**Which of the films with (11-20) faces has the wanted ionisation energy**

Search over 9 films with (11-20) faces. Target ionisation energy: 4.59 eV within 0.03 eV. Each candidate is a separate PBE calculation in GPAW. Geometry relaxation was done separately, using r2SCAN.

The following table gives the band gap of each candidate. All values come from earlier calculations.

```
candidate         crystal structure    film  band gap (eV)
PbS(11-20)                   P6_3mc   8.2 Å          1.121
AlGaInAs3(11-20)               P3m1   6.2 Å          0.468
MgTe(11-20)                wurtzite   9.2 Å          2.708
Al3AsPN(11-20)                 P3m1   3.7 Å          1.651
HgCdTe2(11-20)                  R3m   4.7 Å          1.786
GeSnSeS(11-20)                  R3m   8.0 Å          0.926
Zn2TeSe(11-20)                  R3m   8.3 Å          1.752
Al2GaAs3(11-20)                P3m1  10.1 Å          0.847
CsCrS2(11-20)                  R-3m   7.3 Å          0.186
```

Earlier results for films with (11-20) faces show a trend. Those with a larger band gap mostly have a higher ionisation energy. This guides the choice of the next candidate.

First: Al3AsPN(11-20). Result: 5.35 eV.

That is too high. Next comes a crystal with a smaller band gap: PbS(11-20), at 1.121 eV. It gives 4.60 eV.

The target was 4.59 eV. This crystal meets it. No further candidates are needed.